At what pressure does the mean nearest-neighbour distance of HgTe (zinc blende) reach 2.72 Å, to within 0.01 Å? We answer this with calculations using r2SCAN in VASP. Only the settings 0, 2, 4, 6 and 8 GPa are open to calculation, and no values in between can be tried.

At 2 GPa, the starting point, the result is 2.81 Å. So far the value is too high. Physics gives a clear hint here: pressure usually brings the atoms closer together. Following that hint, we move to 4 GPa and obtain 2.77 Å. By a straight-line estimate from the two latest runs, we need about 6.5 GPa. The closest setting is 6 GPa, which gives 2.74 Å. A linear estimate from the last two runs puts the target near 7.3 GPa. The nearest setting we can use is 8 GPa, and it gives 2.72 Å. That is close enough to the target of 2.72 Å, so we stop.